For C (P6_3/mmc), the aim is to locate the biaxial strain in the (10-10) plane at which the minimum direct gap equals 3.939 eV within 0.050 eV. The runs below were done with RPBE in GPAW. Calculations for this entry are available only at -4.5, -3, -1.5 and 0 %.

At 0 %, the starting point, the calculation yields 4.952 eV. Too high at the extreme setting, so the next run moves inward. At -1.5 % the result is 4.671 eV. A linear estimate from the last two results puts the target near -5.4 %, so the next run is at -4.5 %, the closest setting available, and gives 3.918 eV. With this the result falls inside the tolerance, so no further runs are needed.